### Finding the pressure that gives TiMoSiC (R3m) the wanted mean nearest-neighbour distance

I want to find the pressure at which TiMoSiC (R3m) has a mean nearest-neighbour distance of 2.229 Å, to within 0.001 Å. The runs use PBEsol in GPAW. The setup allows runs at 0, 1.5, 3 and 6 GPa, with no settings in between or beyond these.

First run: at 0 GPa, the value is 2.234 Å. So far the result is too high. It is known that pressure usually brings the atoms closer together. That points to 1.5 GPa as the next setting, and it gives 2.229 Å. That is close enough to the target of 2.229 Å, and the search stops after two runs.